## Determination of the biaxial strain in the (001) plane at which RbBr (CsCl type) attains a specified static permittivity

The biaxial strain in the (001) plane at which the static permittivity of RbBr (CsCl type) reaches 7.05, within 0.04, is sought. It is determined by calculations with PBEsol+D3(BJ) in VASP. No settings other than -2, -1, 0, +1 and +2 % are available for runs.

Starting at +1 %, the calculation yields 6.80. This is too low. Since one run does not show which direction to take, a second run is made at +2 %, giving 7.04. The result agrees with the target, 7.05, to within the tolerance. The search is therefore stopped.